A surface energy of 0.55 J/m², within 0.02 J/m², is sought among 12 films that contain gallium. The surface energy of each candidate is obtained separately from a PET-OMat-S+D3(BJ) calculation in UPET 0.3.1.

Earlier calculations give the mean nearest-neighbour distance of each candidate, as listed in the table below.

```json
[
  {"candidate": "GaAlAs2(11-20)", "crystal structure": "P3m1", "film": "4.0 Å", "mean nearest-neighbour distance (Å)": 2.4185},
  {"candidate": "GaSb(110)", "crystal structure": "zinc blende", "film": "13.0 Å", "mean nearest-neighbour distance (Å)": 2.6526},
  {"candidate": "Al2Ga3P5(100)", "crystal structure": "I-4m2", "film": "7.8 Å", "mean nearest-neighbour distance (Å)": 2.3391},
  {"candidate": "Ga3SbAsP(100)", "crystal structure": "Imm2", "film": "10.1 Å", "mean nearest-neighbour distance (Å)": 2.4458},
  {"candidate": "Al2Ga2InP5(11-20)", "crystal structure": "R3m", "film": "5.9 Å", "mean nearest-neighbour distance (Å)": 2.3611},
  {"candidate": "GaInSb2(11-20)", "crystal structure": "R3m", "film": "11.4 Å", "mean nearest-neighbour distance (Å)": 2.7022},
  {"candidate": "Ga2In3Sb2As3(11-20)", "crystal structure": "R3m", "film": "6.6 Å", "mean nearest-neighbour distance (Å)": 2.5976},
  {"candidate": "AlGaIn3As5(010)", "crystal structure": "Cm", "film": "4.2 Å", "mean nearest-neighbour distance (Å)": 2.4902},
  {"candidate": "AlGa2In3N6(10-10)", "crystal structure": "P31m", "film": "5.1 Å", "mean nearest-neighbour distance (Å)": 1.9371},
  {"candidate": "Al2Ga3Sb5(11-20)", "crystal structure": "R3m", "film": "6.5 Å", "mean nearest-neighbour distance (Å)": 2.6651},
  {"candidate": "Ga6As5P(010)", "crystal structure": "Cm", "film": "17.9 Å", "mean nearest-neighbour distance (Å)": 2.4159},
  {"candidate": "GaIn2SbAs2(010)", "crystal structure": "Imm2", "film": "12.9 Å", "mean nearest-neighbour distance (Å)": 2.5715}
]
```

Earlier results for films that contain gallium point to a tendency for the surface energy to be lower when the mean nearest-neighbour distance is larger, and the search makes use of this. The calculation for GaIn2SbAs2(010), the first candidate, yields a surface energy of 0.68 J/m². That is too high, so a crystal with a larger mean nearest-neighbour distance is chosen next: Al2Ga3Sb5(11-20), whose mean nearest-neighbour distance is 2.6651 Å. It gives 0.71 J/m². Contrary to the rule of thumb, Al2Ga3Sb5(11-20) took the result further from the target, which shows that the mean nearest-neighbour distance does not decide the matter alone. The search goes on. As the result is too high, the search moves to a larger mean nearest-neighbour distance and takes GaInSb2(11-20) (2.7022 Å), which comes out at 0.56 J/m². This result lies within the tolerance, and the crystal is the one sought.